Which of 11 sheets that contain selenium has an electron affinity of 5.7 eV within 0.1 eV? Candidates calculated in turn with HSEsol using VASP. Before the runs, all structures had been relaxed with PBE.

Band gap for each candidate, from earlier calculations:

| candidate | band gap (eV) |
|---|---|
| Sc2Te2Se | 1.405 |
| Hf2Se3S | 1.375 |
| As2Se3 | 2.564 |
| HfNb2MoSe4S4 | 0.506 |
| ZrHfSeS5 | 1.780 |
| GeSnSe2S2 | 0.862 |
| Sn2Se3S | 1.413 |
| InCuSe2 | 2.053 |
| Bi2Se2S | 1.406 |
| Bi2Se3 | 1.373 |
| SiSe2 | 1.103 |

The choice of candidates relies on earlier results for sheets that contain selenium, in which a larger band gap has mostly come with a smaller electron affinity. Began with Sc2Te2Se, which gives 4.4 eV. This is too low, so the next candidate has a smaller band gap: HfNb2MoSe4S4, with 0.506 eV. It gives 5.7 eV. This crystal fits. No further candidates checked.